### Which biaxial strain in the (110) plane yields the wanted mean nearest-neighbour distance for SrSi2 (I4_1/amd)

Runs with RPBE in SIESTA 5.4.2 search for the biaxial strain in the (110) plane that brings the mean nearest-neighbour distance of SrSi2 (I4_1/amd) to 2.6270 Å, within 0.0050 Å. At -3, -1.5, 0, +1.5 and +3 % a run is possible, and at no other setting.

The first run, at +1.5 %, gives 2.6747 Å. So far the result is too high, and stretching a crystal usually moves its atoms apart. That points to 0 %, which gives 2.6505 Å. A straight line through the last two runs reaches the target near -1.5 %. The nearest available setting is -1.5 %, which gives 2.6260 Å. This lies within the tolerance. Done in three runs.